# Tuning the electron affinity of SiGeN2O (P2_1) by thickness of a film with (001) faces

Calculations with revPBE in GPAW 26.7.0 are used to find the thickness of a film with (001) faces at which the electron affinity of SiGeN2O (P2_1) comes to 3.34 eV, to within 0.01 eV. The underlying structures are those obtained from an earlier relaxation with PBEsol. Calculations are available only at 4.8, 9.6, 14.4 and 19.3 Å.

The search begins at 9.6 Å, where the result is 3.40 eV. The value is higher than the target. To establish which way to proceed, a second calculation is performed at 19.3 Å, which yields 3.32 eV. The target lies between the results at 9.6 Å and 19.3 Å, so the next run is made at 14.4 Å, between the two. It gives 3.34 eV. This satisfies the tolerance. The search therefore ends, having required three runs in total.